For CdHgSeS (R3m), what strain along [0001] under uniaxial stress gives a volume per atom of 27.097 Å³ within 0.010 Å³? Calculations with PBEsol, done in VASP, will tell us. Only a fixed set of settings is available for the runs, namely 0, +0.8, +1.6 and +2.4 %.

A first run at +1.6 % returns 27.010 Å³. The result so far is too low. Since stretching a crystal usually gives it more volume, the next setting should lie on the side that corrects this, so we ran +2.4 %, which gave 27.090 Å³. This result meets the target within the tolerance, so we stopped the search at this point.